## Which biaxial strain in the (001) plane gives SnSiO4 (Cmmm) the wanted volume per atom

For SnSiO4 (Cmmm), the biaxial strain in the (001) plane that gives a volume per atom of 9.840 Å³, within 0.020 Å³, is sought here with PBEsol in VASP. The accessible settings are limited to -0.75, 0, +0.75 and +1.5 %, and no intermediate values can be run.

A first run at 0 % yields 9.952 Å³.

So far the result is too high, and stretching a crystal usually gives it more volume. This points to -0.75 % as the next setting, which yields 9.854 Å³.

This meets the target of 9.840 Å³ within the tolerance, and no further runs are needed after two runs.